At what thickness of a film with (10-10) faces does AlAs (wurtzite) arrive at an ionisation energy of 5.38 eV, give or take 0.02 eV? The search below answers this with PBE calculations in VASP. Because runs can only be performed at 3.5, 7, 10.5 and 14 Å, the question comes down to choosing among these settings.

The first run, at 3.5 Å, gives 5.62 eV. The search began at the edge of the range, where the result turned out too high. That narrowed the options to settings on one side only, and the following run, with 7 Å, gives 5.39 eV. This settles the question: at 7 Å the value comes to 5.39 eV, within range of 5.38 eV, and it took two runs to get there.